We want to find the biaxial strain in the (100) plane at which the in-plane stress of SnSiO4 (P2) reaches 0.5 GPa, within 0.1 GPa. To answer this, we run calculations with PBEsol in GPAW. For this question, the available settings are -1.6, -0.8, +0.8 and +1.6 %, and we cannot compute any values in between.

The first run, at +1.6 %, gives 0.9 GPa.

So far the result is too high. We know that more stretching needs more tensile stress. This points to +0.8 %, which yields 0.4 GPa.

This meets the target of 0.5 GPa within the tolerance, and the search finishes after two runs.

By interpolation between the runs, the value of exactly 0.5 GPa corresponds to about +0.960 %.